# Search over pressure for a target volume per atom of ZnHgS2 (P3m1)

The aim is to find the pressure at which ZnHgS2 (P3m1) has a volume per atom of 22.056 Å³ to within 0.040 Å³. Each run is a Stillinger-Weber calculation in LAMMPS 22 Jul 2025. Only 0, 1, 2 and 3 GPa can be used as settings for the runs.

We start at 2 GPa and obtain 21.836 Å³.
The value so far is too low. Since pressure lowers the volume per atom, the next run uses 0 GPa, which gives 22.319 Å³.
A straight line through the last two runs reaches the target at about 1.1 GPa. The nearest available setting is 1 GPa, which gives 22.072 Å³.
This meets the target within the tolerance, which ends the search.